To find a crystal with a Young's modulus of 316.58 GPa, within 20.00 GPa, among 15 crystals of space group Pmm2 that contain carbon, the candidates are calculated successively with MACE-MPA-0 in MACE. Earlier calculations provide the mean nearest-neighbour distance for every candidate, as given in the following table.

\begin{tabular}{lr}
\hline
candidate & mean nearest-neighbour distance (Å) \\
\hline
NbCrW2C4 & 2.1561 \\
NbVCN & 2.1545 \\
TaW3C2N2 & 2.1769 \\
TaNbSiC & 2.3682 \\
VWC2 & 2.1446 \\
NbW2MoC4 & 2.1968 \\
Si3GeSnC3 & 1.9844 \\
Si2Ge3SnPbC & 2.2404 \\
Ge2SnPb3C2 & 2.4272 \\
CrW2MoC4 & 2.1393 \\
TiWC2 & 2.1775 \\
Ta2SiC & 2.3591 \\
Ti2SiC & 2.2814 \\
TiNbW2C4 & 2.1904 \\
Nb2RuWC4 & 2.2060 \\
\hline
\end{tabular}

Earlier results for crystals of space group Pmm2 that contain carbon show that those with a larger mean nearest-neighbour distance mostly have a lower Young's modulus, and this guides the choice of candidates.

For Ti2SiC, the first candidate, the calculation yields 55.99 GPa.

To raise the result, the search moves to a smaller mean nearest-neighbour distance, selecting VWC2 (2.1446 Å). The value obtained is 486.06 GPa.

Drawing a straight line through the two most recent results, the target corresponds to a mean nearest-neighbour distance of approximately 2.1985 Å. The closest remaining candidate is NbW2MoC4, at 2.1968 Å, which gives 454.39 GPa.

To lower the result, the search moves to a larger mean nearest-neighbour distance, selecting Si2Ge3SnPbC (2.2404 Å). The value obtained is 28.29 GPa.

The last two results, joined by a straight line, point to a mean nearest-neighbour distance of about 2.2109 Å. This is best matched among the remaining candidates by Nb2RuWC4 (2.2060 Å), for which the value is 308.09 GPa.

This crystal thus satisfies the criterion, and the search ends here.